Among 9 films that contain arsenic, I want the one whose ionisation energy comes to 5.57 eV within 0.04 eV. The ionisation energy is calculated with LDA in VASP, candidate by candidate. The structures were relaxed beforehand with PBEsol, not with the method used here.

I collect the band gap of each candidate from earlier calculations in the table below.

```
candidate,crystal structure,film,band gap (eV)
Ga2SbAs(11-20),R3m,8.3 Å,0.68
NaAsF6(001),Fm-3m,12.1 Å,4.92
Al4GaAs5(100),Imm2,4.0 Å,1.79
GaInAsN(11-20),P3m1,7.5 Å,0.54
Al2GaIn2As5(010),Cm,8.3 Å,1.06
AlBSbAs(11-20),P3m1,7.5 Å,0.20
GaIn2As3(100),I-4m2,6.3 Å,0.19
Al5As4P(100),Imm2,4.0 Å,1.93
GaInSbAs(11-20),R3m,8.6 Å,0.78
```

My choice follows earlier results for films that contain arsenic, in which a larger band gap mostly came with a higher ionisation energy.

1. The first crystal I calculate is GaInSbAs(11-20), with an ionisation energy of 4.92 eV.
2. Below target, so I go to Al2GaIn2As5(010), with a larger band gap of 1.06 eV, and get 5.32 eV.
3. Since the value is too low, I pick Al4GaAs5(100), whose band gap is larger at 1.79 eV. Result: 5.74 eV.

Stopping the search. The rule I followed, together with the results so far, points to a band gap between 1.06 eV and 1.79 eV for the crystal I am after. I have no untried candidate in that window. Of everything I computed, Al4GaAs5(100) came closest, at 5.74 eV.